I looked for a melting point of 1211.8 K, within 40.0 K, among 8 crystals that contain zirconium. Each candidate was calculated in turn, using r2SCAN in VASP. A machine-learned potential gave a first melting point, which was then corrected to r2SCAN. The table lists the formation energy of every candidate. These values come from earlier calculations.

| candidate | formation energy (eV/atom) |
|---|---|
| ZrPt (Cmcm) | −1.2247 |
| ZrGa3 (I4/mmm) | −0.5250 |
| ZrRu (CsCl type) | −0.7374 |
| ZrNi (Cmcm) | −0.4673 |
| Zr2Ni (I4/mcm) | −0.3178 |
| ZrSi (Cmcm) | −0.9834 |
| ZrAl (Cmcm) | −0.5289 |
| ZrZn2 (cubic Laves) | −0.3226 |

Among crystals that contain zirconium, a higher formation energy mostly goes with a lower melting point. That guides the choice here.

1. The first candidate was ZrGa3. Its melting point came out at 1476.8 K.
2. The result was above the target. So I went to a higher formation energy and chose ZrZn2 (−0.3226 eV/atom). That gave 1375.0 K.
3. That is too high, so I picked a crystal with a higher formation energy: Zr2Ni, at −0.3178 eV/atom. It gave 1235.7 K.

This one fits, so I stopped here.